Target: a maximum zone-centre phonon frequency without LO shift of 615 cm⁻¹, within 20 cm⁻¹, for one of 13 crystals of space group C2/m. Calculations are done one at a time with PET-OMat-S+D3(BJ) in UPET. Each candidate already has a calculated bulk modulus. These are:

| candidate | bulk modulus (GPa) |
|---|---|
| CaCdI4 | 14 |
| ZnCdCl4 | 22 |
| TiSn2S6 | 40 |
| ScInN2 | 183 |
| InBiSe3 | 36 |
| ScAl5N6 | 266 |
| AlGaInN3 | 193 |
| BaSe3 | 40 |
| Ag2BiPS4 | 73 |
| Sc6Te7Se2 | 32 |
| Y6ScGaN8 | 166 |
| Y3Sc4N7 | 179 |
| Sb4Te5Se | 32 |

Earlier results for crystals of space group C2/m show that those with a higher bulk modulus mostly have a higher maximum zone-centre phonon frequency without LO shift. This guides the choice. Beginning with ScAl5N6 gives 763 cm⁻¹. Since the value is too high, a crystal with a lower bulk modulus is chosen next. This is AlGaInN3, with 193 GPa, and it gives 662 cm⁻¹. The last two results, joined by a straight line, point to a bulk modulus of about 159 GPa. Taking Y6ScGaN8, at 166 GPa, gives 587 cm⁻¹. By a straight-line estimate the target lies at a bulk modulus of about 176 GPa. Next is Y3Sc4N7 (179 GPa), the closest left: 625 cm⁻¹. Match found. The search ends with this crystal.